# Finding the biaxial strain in the (010) plane at which HfTi3O8 (Cm) reaches a set mean nearest-neighbour distance

The aim is the biaxial strain in the (010) plane at which the mean nearest-neighbour distance of HfTi3O8 (Cm) comes to 1.8800 Å, within 0.0005 Å. The runs use PBEsol in VASP 6.6.1. Only the settings -1.2, 0, +1.2 and +2.4 % can be computed.

Starting at +1.2 %, the value is 1.8789 Å.

So far the result is too low. Because stretching a crystal usually moves its atoms apart, the search moves to +2.4 %. The result there is 1.8803 Å.

This is within the tolerance, so the search ends.

An interpolation between runs puts the setting for exactly 1.8800 Å near +2.14 %.